The minimum direct gap across crystals that contain indium: finding a match to a target

Among 13 crystals that contain indium, we look for one with a minimum direct gap of 1.045 eV, within 0.100 eV. Each candidate is calculated in turn, using r2SCAN+rVV10 in VASP 6.6.1. We already have the formation energy for each candidate from previous calculations:

```
candidate,formation energy (eV/atom)
In2SeS (Cm),-0.69
InBN2 (P-62m),-0.24
AlInO3 (R3m),-2.64
ScInTe3 (Cmc2_1),-0.92
AlGaIn2Sb4 (P-42m),-0.19
ScInN2 (R3m),-1.04
ScInN2 (R-3m),-1.13
InBAsN (Amm2),-0.19
GaInN2 (P-62m),0.06
Ga2InBN4 (P3m1),-0.18
Al4GaInN6 (P3m1),-1.24
InAs (wurtzite),-0.35
In4AsP3 (Amm2),-0.35
```

Among crystals that contain indium, a higher formation energy has mostly gone together with a smaller minimum direct gap in earlier results, and we use this to choose.

1. We calculate ScInN2 (R3m) first and obtain 1.658 eV.
2. The result lies above the target. We therefore move to In2SeS, with a higher formation energy of -0.69 eV/atom, and obtain 1.019 eV.

That matches 1.045 eV within the tolerance, so this crystal is the one sought, found after two runs.